Tuning the density of Al2SbP (R3m) by biaxial strain in the (0001) plane

Target: density of Al2SbP (R3m) equal to 3.54 g/cm³, tolerance 0.01 g/cm³. Variable: biaxial strain in the (0001) plane. Method: r2SCAN+rVV10. Program: VASP. Runs are available only at the following settings: -2, -1, 0, +1 and +2 %.

Run 1, at -2 %: 3.60 g/cm³. The current result is too high. It is known that stretching a crystal usually lowers its density. Accordingly, -1 % is chosen next. Result: 3.54 g/cm³. The search is terminated: the tolerance is satisfied after two runs.